The aim here is to find the share of O replaced by S at which WMoO4 (Cmmm) has a volume per atom of 14.192 Å³, within 0.400 Å³, using r2SCAN calculations in VASP. The workflow supports runs at the following settings only: 0, 25, 50, 75 and 100 %.

The search begins with a run at 0 %. The result is 11.038 Å³.
With the first run at the limit of the range giving too low a value, the remaining settings all lie on one side of it. Of these, 50 % is taken next. The result is 14.386 Å³.
This meets the target of 14.192 Å³ within the tolerance, which concludes the search.
Interpolated between runs, the exact value of 14.192 Å³ corresponds to about 47.1 %.